At which biaxial strain in the (110) plane does the volume per atom of HfRuPb2O6 (I4/m) reach 13.40 Å³, within 0.03 Å³? We answer this with CHGNet 0.3.0 calculations in the chgnet package. The choice is limited to -2.4, -1.2, 0, +1.2 and +2.4 %, the only settings at which runs can be made.

The search begins at +1.2 %, which gives 13.57 Å³. The current value is too high. Since stretching a crystal usually gives it more volume, we choose -1.2 %, and the result is 13.28 Å³.

A straight line through the last two runs reaches the target at about -0.2 %. The nearest available setting is 0 %, which gives 13.40 Å³. That is close enough to 13.40 Å³, so we stop.